For Si (diamond), the strain along [001] under uniaxial stress is varied until the transverse strain equals -0.59 % within 0.06 %. Each run is a PBEsol calculation in VASP 6.6.1. The accessible settings are limited to -2, -1, +1 and +2 %.

The first run, at +1 %, gives -0.28 %. Value so far: too high. Known behaviour: a crystal that is stretched in one direction usually shrinks across it. Next setting: +2 %, result -0.55 %. This is within tolerance of the target, and the search ends.